A crystal with a chosen maximum zone-centre phonon frequency without LO shift among crystals of space group P4/mmm

I looked for a crystal with a maximum zone-centre phonon frequency without LO shift of 166.7 cm⁻¹, within 20.0 cm⁻¹, among 11 crystals of space group P4/mmm, working through them one at a time with PET-OMat-S in UPET 0.3.1. I started from the known mean atomic mass of each candidate, listed in the table below.

| candidate | mean atomic mass (u) |
|---|---|
| Rh2WMo | 121.4 |
| FeCu | 59.7 |
| MnFeW2 | 119.6 |
| NbAl3Ni2 | 48.5 |
| AlNiCu2 | 53.2 |
| FeNi5Pt2 | 92.4 |
| Ti6PdPt | 73.6 |
| Sr2ZrPbO6 | 57.0 |
| GaFe2Co | 60.1 |
| Sr2VMnO6 | 37.7 |
| TaCo7 | 74.2 |

The choice was guided by earlier results for crystals of space group P4/mmm, where those with a higher mean atomic mass mostly have a lower maximum zone-centre phonon frequency without LO shift.

The search began with Sr2VMnO6, at 617.4 cm⁻¹. Being too high, the result pointed to a crystal with a higher mean atomic mass. That was MnFeW2, at 119.6 u, with a result of 174.3 cm⁻¹. That matches 166.7 cm⁻¹, so this crystal is the one the search was after.